Sought is the shear strain between [001] and [010] at which MgPb4Se2S3 (Cm) has a mean nearest-neighbour distance of 2.7707 Å, within 0.0020 Å. Calculations with r2SCAN in VASP are used. Results can be obtained at 0, +1.5, +3 and +4.5 % and at no intermediate or additional settings.

The calculation at +3 % yields 2.7763 Å. This is too high, and the direction is not yet known, so a second run is made at +1.5 %. It gives 2.7869 Å.

This moved away from the target, so the next run is made at +4.5 % on the other side, yielding 2.7664 Å. No setting meets the target. The target of 2.7707 Å lies between the results for the neighbouring settings +3 % and +4.5 %, but neither result is within the tolerance. The closest is +4.5 %, with 2.7664 Å. A straight-line interpolation between the two reaches the target at about +3.8 %.